The objective is a mean nearest-neighbour distance of 2.709 Å for WMo2 (CdI2 type), to within 0.005 Å, by adjusting the biaxial strain in the (0001) plane. Each run is a PET-OMat-S calculation in UPET 0.3.1. Calculations are available only at the following settings: 0, +1.2, +2.4 and +3.6 %.

A first calculation at +1.2 % yields 2.718 Å. The value is too high, and one run alone does not indicate the direction of change. A second run at 0 % gives 2.742 Å. The result moved away from the target, so the direction is reversed. At +3.6 %, the value is 2.673 Å. With the target enclosed by the values at +1.2 % and +3.6 %, the search continues at +2.4 %, which yields 2.693 Å. The search ends without a setting that satisfies the tolerance. Between the adjacent settings +1.2 % and +2.4 % the result crosses 2.709 Å, but neither value is close enough. Of the two, +1.2 % comes closest with 2.718 Å. Interpolating linearly, the target would be reached at about +1.6 %.